Crystals of space group P-4m2: screening by lattice parameter a

The aim is to find, among 13 crystals of space group P-4m2, one with a lattice parameter a of 4.257 Å (tolerance 0.010 Å). Candidates are calculated one by one using Stillinger-Weber in LAMMPS 22 Jul 2025. Known values of mean atomic mass for all candidates:

```
candidate	mean atomic mass (u)
ZnHgSe2	105.98
Hg2TeS	140.21
Zn3CdSe4	78.05
Cd6SeS5	76.14
Cd2TeSe	107.85
ZnCd2HgSe4	100.83
ZnCd3S4	66.36
Zn3HgSe4	89.08
Zn4Se3S	66.31
Hg2TeSe	151.94
Zn2TeSe	84.33
CdHgS2	94.28
ZnCdTe2	108.25
```

Earlier work on crystals of space group P-4m2 suggests that their mean atomic masses and lattice parameters a mostly rise together, a higher mean atomic mass going with a larger lattice parameter a. That guided the selection here. First candidate: Cd2TeSe, 4.418 Å. As the result exceeds the target, the next candidate has a lower mean atomic mass. Zn3CdSe4 (78.05 u) yields 4.083 Å. Draw a straight line through the last two results. It reaches the target near a mean atomic mass of 93.53 u. The closest remaining candidate is CdHgS2 (94.28 u), and it gives 4.133 Å. The value is below the target, so ZnHgSe2 is chosen for its higher mean atomic mass of 105.98 u. Its result is 4.135 Å. The search ended without a match. On the results gathered and the rule that guided the search, the wanted crystal should have a mean atomic mass between 105.98 u and 107.85 u, but none of the untried candidates falls in that range. The closest result was that of ZnHgSe2, at 4.135 Å.